# How the biaxial strain in the (010) plane was adjusted to set the volume per atom of AlGa2InO6 (Cm)

The task was to find the biaxial strain in the (010) plane that brought the volume per atom of AlGa2InO6 (Cm) to 10.877 Å³, within 0.020 Å³. Each run was a PBEsol calculation done in VASP. We could only run calculations at -1.5, -0.75, 0, +0.75 and +1.5 %, so we limited the search to these settings.

As a starting point we chose 0 %. The result was 11.102 Å³.

We were too high at this stage. Since stretching a crystal usually gives it more volume, we moved to −1.5 %, on the side that should correct this. That run gave 10.877 Å³.

Since this was close enough to the target of 10.877 Å³, no further runs were needed.